The task is to locate the pressure for which the minimum direct gap of CsInCl4 (P4_2/nmc) equals 5.03 eV, with a tolerance of 0.02 eV. All runs use HSE06 in VASP 6.6.1. The calculations start from structures previously relaxed with PBEsol. Runs can be carried out at 0, 2, 4 and 8 GPa, and at no other settings.

The first run, at 0 GPa, gives 5.30 eV. Because the opening run at the extreme end of the range already produced a value above the target, the search could move in one direction only. At 4 GPa the result was 5.02 eV. In total two runs were needed, as this result falls within the tolerance.